Which of 12 crystals that contain zirconium attains a mean nearest-neighbour distance of 2.8399 Å, within a tolerance of 0.0300 Å? Candidates are calculated in turn, at the PET-OMat-S level in UPET 0.3.1.

For each candidate, the mean atomic mass is available beforehand, as shown below.

```json
[
  {"candidate": "ZrHfN2 (P2/m)", "mean atomic mass (u)": 74.43},
  {"candidate": "LiZr4CuSb6 (I-42m)", "mean atomic mass (u)": 97.16},
  {"candidate": "ZrRh2Sn (Heusler)", "mean atomic mass (u)": 103.94},
  {"candidate": "ZrTaNbGa9 (Cm)", "mean atomic mass (u)": 82.72},
  {"candidate": "Zr4Si7Ge (C2)", "mean atomic mass (u)": 52.84},
  {"candidate": "ZrTiCr2Fe2 (Amm2)", "mean atomic mass (u)": 59.13},
  {"candidate": "ZrGeTe (P4/nmm)", "mean atomic mass (u)": 97.15},
  {"candidate": "Zr2TiN3 (P2/m)", "mean atomic mass (u)": 45.39},
  {"candidate": "Zr2Ti3N5 (R-3m)", "mean atomic mass (u)": 39.61},
  {"candidate": "Zr6AlSn (Pm-3)", "mean atomic mass (u)": 86.63},
  {"candidate": "ZrCr2CN2 (I4mm)", "mean atomic mass (u)": 39.21},
  {"candidate": "ZrNb3Mo2C3 (P3m1)", "mean atomic mass (u)": 66.43}
]
```

The choice is guided by earlier results for crystals that contain zirconium, in which the mean nearest-neighbour distance is mostly larger where the mean atomic mass is higher.

Starting with Zr2Ti3N5, one obtains a mean nearest-neighbour distance of 2.1799 Å.

As the result falls short of the target, the next candidate should have a higher mean atomic mass. Zr6AlSn, with 86.63 u, yields 2.8491 Å.

As the value lies within the tolerance of the target, this crystal is the one sought, found after two runs.